Which biaxial strain in the (100) plane gives KLaHfTiO6 (Pmm2) an effective electron mass of 1.24 mₑ? A deviation of up to 0.03 mₑ is accepted. The effective electron mass is calculated with PBEsol in VASP. Only -1.2, 0, +1.2 and +2.4 % are open to calculation.

We start at 0 % and get 1.03 mₑ. The value is too low. One run cannot tell the direction. We try +1.2 % next and get 1.26 mₑ. That is within the tolerance, so no further run is needed. Total: two runs. Between the runs, interpolation gives about +1.10 % for exactly 1.24 mₑ.